# Locating a target band gap among crystals of four elements

Calculations with PBE+D3(BJ) in GPAW, one candidate at a time, are to find which of 15 crystals of four elements has a band gap of 4.7 eV within 0.1 eV. The geometries come from an earlier relaxation with PBEsol.

The table gives the known mean atomic mass of each candidate.

| candidate | mean atomic mass (u) |
|---|---|
| Zn3Sb2S2Cl8 (C2/m) | 52 |
| AuSbAsI (R3m) | 130 |
| Cs3RbAu7Sn2 (R3m) | 162 |
| GaIn4Sb3N2 (Imm2) | 92 |
| Li8SiGeO8 (Amm2) | 16 |
| CdAg2SnSe4 (I-42m) | 95 |
| Ga3SbAs3P (Pm) | 73 |
| Zn2InAgTe4 (I-42m) | 108 |
| MgZnCd2Se4 (P3m1) | 79 |
| AlGa3SbAs3 (P3m1) | 73 |
| Al2Ga2AsP3 (Pm) | 45 |
| Al2Ag2SeS3 (C2) | 56 |
| Zn3CdHg2Te6 (Cm) | 123 |
| MgCd2HgTe4 (Cm) | 120 |
| Zn3CdHg2Se6 (Cm) | 99 |

Since earlier results for crystals of four elements mostly pair a higher mean atomic mass with a smaller band gap, the search is steered accordingly.

The calculation for Cs3RbAu7Sn2, taken first, yields 0.0 eV. Since the result is too low, Li8SiGeO8 is taken next, with its lower mean atomic mass of 16 u. It gives 4.7 eV. This crystal matches the target, and the search ends here.